We looked for the biaxial strain in the (100) plane that brings the mean nearest-neighbour distance of LuYInNi2 (Amm2) to 2.6415 Å, with a tolerance of 0.0020 Å, using PBEsol in VASP. The runs were limited to 0, +1, +2 and +3 %, so no other settings were available to us.

At +2 %, the result is 2.6267 Å. Since stretching a crystal usually moves its atoms apart and our value was too low, it made sense to try +3 % next. That run gave 2.6405 Å. That is within the tolerance, so the search stops here.